# Search over biaxial strain in the (001) plane for a set volume per atom of HfTiO4 (Pnc2)

The task is to find the biaxial strain in the (001) plane for which the volume per atom of HfTiO4 (Pnc2) equals 12.12 Å³, allowing 0.03 Å³. Runs are done with RPBE in VASP 6.6.1. We are restricted to -2.4, -1.2, 0, +1.2 and +2.4 %. Any other setting cannot be run.

Starting at 0 % gives 11.81 Å³. +2.4 % next, because the value is too low and stretching a crystal usually gives it more volume. Result: 12.10 Å³. Inside the tolerance, so search finished. Total: two runs.